Calculations with PBEsol in VASP were used to find the biaxial strain in the (001) plane that brought the effective electron mass of Ta3NbN4O4 (Cm) to 1.111 mₑ, within 0.005 mₑ. The runs were limited to 0, +1, +2 and +3 %. No other settings were possible.

The first run, at 0 %, gave 1.203 mₑ. The result of the first run, made at an end of the range of settings, was too high. That left only the settings on one side. +1 % was tried next and gave 1.202 mₑ.

Still short of the target after a step in the right direction, so the setting was moved on to +2 %. Result: 1.161 mₑ. A straight line through the last two runs reached the target at about +3.2 %. The nearest available setting was +3 %, which gave 1.111 mₑ. That met the target within the tolerance. The search was closed after four runs.

The runs were as follows, in the order they were done.

| strain (%) | electron mass (mₑ) |
|---|---|
| 0 | 1.203 |
| 1 | 1.202 |
| 2 | 1.161 |
| 3 | 1.111 |